Among 10 crystals of space group Pc, which one comes to a mean nearest-neighbour distance of 2.0248 Å, within 0.0300 Å? To find out, MACE-MPA-0 calculations are run in MACE 0.3.16, one crystal at a time.

The mean atomic mass of each candidate is already known and is listed below.

| candidate | mean atomic mass (u) |
|---|---|
| AlIn3N4 | 53.4 |
| PdPtSiGe | 100.6 |
| SiGeO4 | 27.5 |
| HfNbO4 | 55.9 |
| RbKSnI6 | 111.6 |
| Na2BeSiO4 | 18.4 |
| ZrNbO4 | 41.4 |
| TiNbO4 | 34.1 |
| Zn2SiSnN4 | 41.7 |
| SnSiO4 | 35.1 |

Earlier results for crystals of space group Pc show that those with a higher mean atomic mass mostly have a larger mean nearest-neighbour distance. This guides the choice of the next candidate. The first candidate is HfNbO4, with a mean nearest-neighbour distance of 2.0835 Å. Above the target. Next is AlIn3N4, with a mean atomic mass of 53.4 u, which is lower. The calculation gives 2.0370 Å. That matches the target 2.0248 Å within the tolerance, and the search ends after two runs.